### Setting the shear strain between [010] and [100] to get the target band gap for SnO2 (Pbcn)

My goal was a band gap of 1.16 eV for SnO2 (Pbcn), within 0.01 eV, by adjusting the shear strain between [010] and [100]. I did the calculations in the unnamed code at the PBEsol level. Any run I do has to be at one of 0, +1.8, +3.6 and +5.4 %, as no other settings are possible.

At 0 %, the first result was 1.25 eV.

The value from my first run was too high, and that run had used the last setting available in that direction. That left one side only, so I tried +1.8 % and got 1.24 eV.

The last step went the right way but not far enough, so I went on to +3.6 %. It gave 1.21 eV.

Following a straight line through the last two results, I expected the target near +6.6 %. So I tried +5.4 %, the nearest setting, and got 1.16 eV.

That falls within the tolerance, so I did not need further runs. It took four runs in all.

Below are all the runs I just described, in the order I made them.

| strain (%) | band gap (eV) |
|---|---|
| 0 | 1.25 |
| 1.8 | 1.24 |
| 3.6 | 1.21 |
| 5.4 | 1.16 |